The strain along [0001] under uniaxial stress at which Hf2WMo3N6 (P3m1) reaches the wanted transverse strain

For Hf2WMo3N6 (P3m1), we want a transverse strain of −0.53 % (within 0.05 %) and ask which strain along [0001] under uniaxial stress gives it. Calculations with PET-OMAD-S in UPET 0.3.1 were used to find out. Our choice was restricted to the settings we could actually run, which were -1.6, -0.8, +0.8 and +1.6 %.

The first run, at −1.6 %, gives 0.54 %. So far the value is too high. We know that a crystal that is stretched in one direction usually shrinks across it, so the next step was +0.8 %, which gave −0.26 %. Following a straight line through the two latest points, the target should be at roughly +1.61 %. At +1.6 %, the closest setting available, we get −0.50 %. That lies within the tolerance of the target, so no more runs are needed.